### Finding the pressure that gives CdHgTeS (R3m) a chosen volume per atom

Target: a volume per atom of 28.86 Å³ for CdHgTeS (R3m), within 0.04 Å³. The setting to vary is the pressure. All runs use Stillinger-Weber in LAMMPS 22 Jul 2025. The search is limited to 0, 0.5, 1 and 1.5 GPa. Runs cannot be made at any other setting.

First run: at 0 GPa, the value is 29.11 Å³. So far the result is too high. Since pressure lowers the volume per atom, the search moves to 0.5 GPa. That run gives 28.83 Å³. This is within the tolerance. The search ends. Interpolation between the runs puts exactly 28.86 Å³ at about 0.446 GPa.